This search looks for the biaxial strain in the (001) plane that brings the minimum direct gap of Cs2CdFeC6N6 (Fm-3m) to 4.218 eV. A deviation of up to 0.020 eV is accepted. All runs use PBE in VASP 6.6.1. Runs were possible only at the settings -2.4, -1.2, 0, +1.2 and +2.4 %.

The first run, at 0 %, gives 4.043 eV. The target is higher than this. A second point at +1.2 % is taken to find the direction. It returns 3.935 eV. The last two runs suggest, on a straight line, a setting of about −1.9 %. The closest available choice is −2.4 %, which gives 4.206 eV. The tolerance is met, and the search stops after three runs.